We want the share of Te replaced by Bi at which HgTe (zinc blende) has a lattice parameter a of 6.664 Å. A deviation of up to 0.002 Å is acceptable. The calculations use PBE in VASP. Only the settings 0, 6.25, 12.5 and 25 % are open to us.

The first run, at 25 %, gives 6.693 Å. The first run used an extreme setting. Its value is too high. Only settings on one side remain. The next run uses 6.25 %. It gives 6.664 Å. This meets the target within the tolerance. The search took two runs.